This section searches for the strain along [0001] under uniaxial stress that gives AlGa2In3N6 (P3m1) a volume per atom of 13.31 Å³, within 0.01 Å³, using PBEsol in VASP 6.6.1. In this workflow the setting can take the values -0.5, 0, +0.5 and +1 % and nothing in between.

At 0 %, the first calculation gives 13.25 Å³. The current value is too low. Since stretching a crystal usually gives it more volume, the next setting has to lie on the side that corrects this, which is +1 %. It gives 13.32 Å³. That is close enough to 13.31 Å³ to fall within the tolerance, and the search stops after two runs. An interpolation between the runs puts the exact value of 13.31 Å³ at about +0.857 %.